The task is to find, among 10 crystals of space group P4/mmm that contain iodine, one whose volume per atom is 39.756 Å³ to within 1.000 Å³. Each candidate is calculated in turn with PBE in Quantum ESPRESSO.

For each candidate, the mean atomic mass is known in advance. It is listed here.

```
candidate   mean atomic mass (u)
K2GaAuI6                  110.63
CsPbICl2                  107.58
Rb5ICl4                    69.60
Cs2SnPbI6                 135.31
CsPbI2Cl                  125.87
Li2ICl                     44.06
CsPbIF2                   101.00
CsPbIBr2                  125.36
Li4PbSe2I2                 71.86
MgHf2IN3                   78.60
```

For crystals of space group P4/mmm that contain iodine, earlier results suggest that the volume per atom tends to be larger when the mean atomic mass is higher. We let this guide the search.

1. We start with CsPbIF2. The calculation gives 33.555 Å³.
2. The result is below the target. The next candidate should have a higher mean atomic mass, so we take K2GaAuI6 (110.63 u) and obtain 39.368 Å³.

The result fits the target of 39.756 Å³, so this is the crystal we wanted. In all, the search took two runs.